# Mean nearest-neighbour distance of RbPbCl3 (cubic perovskite) as a function of pressure: locating a target value

For RbPbCl3 (cubic perovskite), the pressure is sought at which the mean nearest-neighbour distance equals 3.031 Å within 0.004 Å. The search uses r2SCAN as implemented in VASP. Calculations can be run only at the following settings: 0, 0.5, 1 and 2 GPa.

A first calculation at 0 GPa returns 3.058 Å. The value so far is too high. Since pressure usually brings the atoms closer together, the next setting lies on the side this indicates, and 1 GPa gives 3.020 Å.

Fitting a straight line to the last two results puts the target at roughly 0.71 GPa. The closest setting that can be used is 0.5 GPa, and it gives 3.038 Å. Linear interpolation between the results for 0.5 GPa and 1 GPa reaches the target of 3.031 Å at about 0.69 GPa, which is not an available setting. Neither neighbour lies within tolerance, and the nearer result is that of 0.5 GPa, at 3.038 Å.